This section records a search for the biaxial strain in the (010) plane that brings the mean nearest-neighbour distance of GeSn (C2/m) to 2.733 Å, with a tolerance of 0.001 Å. All runs use revTPSS in VASP. Calculations are available only at the following settings: -3.6, -2.4, -1.2 and 0 %.

The search begins at 0 %, which gives 2.736 Å.

Because stretching a crystal usually moves its atoms apart, a value that is too high points the search towards -1.2 %, where the result is 2.733 Å.

This is within the tolerance, and the search ends after two runs.